# Selecting from crystals of space group R-3m by shear modulus

Using PET-OMAD-S in UPET, the shear modulus is calculated for candidates from 9 crystals of space group R-3m in turn until one lies within 2.00 GPa of 22.81 GPa.

Earlier calculations give the mean nearest-neighbour distance for every candidate, as shown in the following table.

```
candidate  mean nearest-neighbour distance (Å)
KScO2                                    2.277
In3Au2Sn                                 2.832
NaInSe2                                  2.824
Sn2SeS3                                  2.599
ZrZnH6                                   1.897
TiAl2B6                                  1.939
CdCN2                                    1.515
K2HCl                                    2.943
MgZrH6                                   1.955
```

The candidates are crystals of space group R-3m. For such crystals of space group R-3m, earlier results link a larger mean nearest-neighbour distance with a lower shear modulus in most cases. The choice relies on this link. The first candidate is In3Au2Sn, with a shear modulus of 12.40 GPa. To bring the value up, NaInSe2 is calculated next, with a smaller mean nearest-neighbour distance of 2.824 Å. It yields 22.99 GPa. The value falls inside the tolerance. This is the crystal the search was for.